Runs with PET-OMAD-S in UPET 0.3.1 are to find the pressure at which the maximum zone-centre phonon frequency without LO shift of BaTiO3 (P4mm) is 497 cm⁻¹, within 1 cm⁻¹. Runs are possible only at 0, 2, 4 and 8 GPa.

Start at 0 GPa, giving 519 cm⁻¹. Since the first run already sat at an end of the range and came out too high, the search can only move the other way. 4 GPa gives 498 cm⁻¹. The target of 497 cm⁻¹ is met within tolerance, so the search stops here.